This search finds the biaxial strain in the (0001) plane that gives TaMoSe2S2 (P-6m2) an in-plane stress of 2.363 GPa, within 0.600 GPa. Each run is a PBE+D3(BJ) calculation in the unnamed plane-wave code. Only the settings -2.4, -1.2, +1.2 and +2.4 % can be computed.

Starting at -1.2 %, the value is -3.007 GPa. The current value is too low, and more stretching needs more tensile stress. This points to +2.4 % as the next setting. It gives 5.309 GPa.

Drawing a straight line through the last two points puts the target near +1.1 %. At +1.2 %, the nearest available setting, the value is 2.778 GPa. With 2.778 GPa at +1.2 %, the target is met after three runs.

All runs described above are listed below in the order they were made.

| strain (%) | in-plane stress (GPa) |
|---|---|
| -1.2 | -3.007 |
| 2.4 | 5.309 |
| 1.2 | 2.778 |